Calculations with GLLB-SC in GPAW were used to find the biaxial strain in the (001) plane at which HfTiO4 (I-4m2) has a minimum direct gap of 4.60 eV, within 0.01 eV. The crystal structures had been relaxed with PBE before these calculations were made. Calculations are restricted to the settings -0.75, 0, +0.75 and +1.5 %, and no others can be run.

First, a run at 0 % was made, giving 4.54 eV. Too low a value was obtained, and one run does not show which way to go. A second run at -0.75 % gave 4.60 eV. The search was finished after two runs: at -0.75 %, 4.60 eV was obtained, which meets the target of 4.60 eV.